The question addressed here was at which pressure the lattice parameter a of Ti (P6/mmm) would equal 4.526 Å to within 0.005 Å. It was answered with PBE calculations in Quantum ESPRESSO 7.5. The grid of settings comprised 0, 2, 4 and 8 GPa only.

At 0 GPa, the initial calculation yielded 4.580 Å.

The run so far had given a value that was too high. The next setting, 4 GPa, was taken on the side indicated because pressure usually shortens the lattice parameters. It yielded 4.527 Å. This agreed with the target of 4.526 Å within the tolerance, and no more runs were needed after two runs.